## Search of crystals that contain silver for a crystal of given elastic constant C13

This brief looks among 8 crystals that contain silver for one with an elastic constant C13 of 63.7 GPa, with a tolerance of 0.6 GPa. Runs use PET-OMAD-S+D3(BJ) in UPET 0.3.1, one candidate at a time. I start from the mean nearest-neighbour distances of the candidates, which earlier calculations provide:

<table>
<tr><th>candidate</th><th>mean nearest-neighbour distance (Å)</th></tr>
<tr><td>InCd2AgSe4 (I-42m)</td><td>2.584</td></tr>
<tr><td>AlAgSi2N4 (I-4)</td><td>1.826</td></tr>
<tr><td>GaAg2BSe4 (I-4)</td><td>2.228</td></tr>
<tr><td>Ca3Ag3Sb2As (P-62m)</td><td>2.819</td></tr>
<tr><td>Mg2AlAgS4 (I-42m)</td><td>2.318</td></tr>
<tr><td>BaAg2S2 (P-3m1)</td><td>2.669</td></tr>
<tr><td>GaAg2BTe4 (I-4)</td><td>2.424</td></tr>
<tr><td>YAgSe2 (P3m1)</td><td>2.605</td></tr>
</table>

For crystals that contain silver, earlier results show mean nearest-neighbour distance and elastic constant C13 mostly moving in opposite directions: a larger mean nearest-neighbour distance usually means a lower elastic constant C13. I pick candidates accordingly.

First, YAgSe2: 52.7 GPa.

Since the value falls short, I move to a smaller mean nearest-neighbour distance and choose InCd2AgSe4 (2.584 Å). The result is 51.6 GPa.

The run for InCd2AgSe4 goes against the tendency. Other factors besides the mean nearest-neighbour distance matter. Since the value falls short, I move to a smaller mean nearest-neighbour distance and choose Mg2AlAgS4 (2.318 Å). The result is 59.1 GPa.

A straight line through the last two results puts the target at a mean nearest-neighbour distance of about 2.155 Å. Of those left, GaAg2BSe4 comes nearest (2.228 Å), and it gives 63.6 GPa.

The result is close enough to 63.7 GPa. I take this crystal as the answer.